Here there are 12 point defects in crystals that contain germanium, and the goal is the one whose maximum gap near the Fermi level comes to 0.563 eV, within 0.070 eV. Each candidate is calculated separately with GFN1-xTB, using tblite.

Each candidate's change in volume per atom is already known from earlier calculations, and the table below lists them:

```
candidate	crystal structure	defect	change in volume (%)
Si3Ge2	C2/m	8.33% B	-4.72
SiGe5C6	P31m	20% Al	1.29
Si4GeC5	Cm	As-doped, cell of 30 atoms	4.17
Si3Ge	R3m	12.5% As, +4.5% biaxial strain in the (0001) plane	-0.89
GeC	P3m1	Al-doped, cell of 30 atoms	0.25
Si2Ge3	R3m	5.56% P	-0.99
Si7Ge3	Cm	Sb-doped, cell of 30 atoms	0.31
SiGe2	F222	12.5% As, −1% biaxial strain in the (110) plane	-0.46
Si5Ge3	P-43m	As-doped, cell of 64 atoms	-0.32
Si7Ge	R3m	As-doped, +1% biaxial strain in the (0001) plane, cell of 32 atoms	-0.06
Si3Ge5	P-43m	As-doped, cell of 32 atoms	-0.14
Ge	P4_32_12	Si-doped, cell of 24 atoms	-0.42
```

Earlier results for point defects in crystals that contain germanium show that a larger change in volume per atom mostly goes with a larger maximum gap near the Fermi level, and we use that to pick the next candidate. The first calculation is for Si3Ge2 with 8.33% B, and the result is 0.251 eV. We're below the target, so we pick Si2Ge3 with 5.56% P, whose change in volume per atom of −0.99 % is larger. That gives 0.281 eV. Since that is too low, As-doped Si5Ge3, with a larger change in volume per atom of −0.32 %, is next. Result: 0.301 eV. The value is too low. The next choice is therefore Sb-doped Si7Ge3, which has a larger change in volume per atom of 0.31 %, and its result is 0.407 eV. A straight line through the last two results puts the target at a change in volume per atom of about 1.24 %. Among the candidates left, SiGe5C6 with 20% Al comes nearest with 1.29 %, and it gives 0.532 eV. With that result, close to 0.563 eV, this crystal is the one the search was looking for.